Sought: a crystal, out of 14 crystals that contain gallium, whose formation energy is within 0.05 eV/atom of -0.79 eV/atom. Method: PBE. Program: Quantum ESPRESSO. One candidate per run.

The mean nearest-neighbour distance of each candidate, known from earlier calculations, is listed below.

| candidate | mean nearest-neighbour distance (Å) |
|---|---|
| Ga5InP6 (Cm) | 2.39 |
| Al5GaP6 (Pmm2) | 2.38 |
| Al2Ga2InAs4P (Cm) | 2.46 |
| Y6GaInN8 (C2/m) | 2.38 |
| TaGaC2 (P3m1) | 2.03 |
| AlGa2N3 (Cmc2_1) | 1.92 |
| Mn2Al2GaGe (P4mm) | 2.56 |
| GaSbAsP (R3m) | 2.52 |
| YScGaN3 (I4mm) | 2.15 |
| Ta2GaC (P6_3/mmc) | 2.34 |
| GaAgSbCl (R3m) | 2.55 |
| Al2Ga3As3P2 (R3m) | 2.43 |
| K3GaP2 (C2/c) | 2.74 |
| Zn3AlGa2Tl3O12 (Cm) | 2.00 |

For crystals that contain gallium, earlier results indicate that the formation energy is mostly higher when the mean nearest-neighbour distance is larger. This is used to select candidates.

1. First, TaGaC2 is calculated, giving 0.32 eV/atom.
2. The result is too high. AlGa2N3, with a smaller mean nearest-neighbour distance of 1.92 Å, follows and gives -0.77 eV/atom.

This meets the target within the tolerance, and the search among the crystals ends here.